Goal: pick, from 11 crystals with the cubic Laves structure, a crystal with a Young's modulus of 199 GPa within 5 GPa. The Young's modulus comes from PBEsol runs in Quantum ESPRESSO, one candidate at a time. For each candidate, the mean nearest-neighbour distance is known from earlier calculations and appears in the following table.

\begin{tabular}{lr}
\hline
candidate & mean nearest-neighbour distance (Å) \\
\hline
NaPt2 & 2.794 \\
V2W & 2.587 \\
YAl2 & 2.916 \\
LiPt2 & 2.744 \\
LaAl2 & 3.013 \\
YRh2 & 2.784 \\
SrRh2 & 2.851 \\
BaPd2 & 2.961 \\
ScAl2 & 2.811 \\
CaPd2 & 2.845 \\
ScPt2 & 2.774 \\
\hline
\end{tabular}

The choice draws on earlier results for crystals with the cubic Laves structure: where the mean nearest-neighbour distance is larger, the Young's modulus is mostly lower. The search begins with SrRh2. Its Young's modulus comes out at 120 GPa. To raise the value, we pick a crystal with a smaller mean nearest-neighbour distance, LiPt2 at 2.744 Å. It gives 208 GPa. Fitting a straight line to the last two points gives a mean nearest-neighbour distance of roughly 2.755 Å. Of the remaining crystals, ScPt2 comes closest at 2.774 Å. It yields 244 GPa. Contrary to the guiding rule, ScPt2 lands further from the target. The mean nearest-neighbour distance does not decide the outcome alone, and we go on. To bring the value down, we pick a crystal with a larger mean nearest-neighbour distance, CaPd2 at 2.845 Å. It gives 116 GPa. The linear estimate from the last two results points to a mean nearest-neighbour distance near 2.799 Å. We take NaPt2 (2.794 Å), the nearest of those left, and get 198 GPa. The result lies within the tolerance, so this is the crystal we look for, found after five runs.